The question is at which biaxial strain in the (0001) plane the mean nearest-neighbour distance of Na2SO (P31m) reaches 2.046 Å, to within 0.001 Å. Calculations with MACE at the MACE-MPA-0 level are used to answer it. Calculations are, however, available only at -2, -1, 0, +1 and +2 %, so the answer must be drawn from these settings alone.

At 0 %, the calculation yields 2.050 Å. Because stretching a crystal usually moves its atoms apart, a value that is too high indicates which side of the range to explore. The next run, at -2 %, yields 2.042 Å. On a linear estimate, the target should be met at approximately -1.0 %. The closest setting on offer is -1 %, and there the result is 2.046 Å. With the target met to within the tolerance, nothing further is required.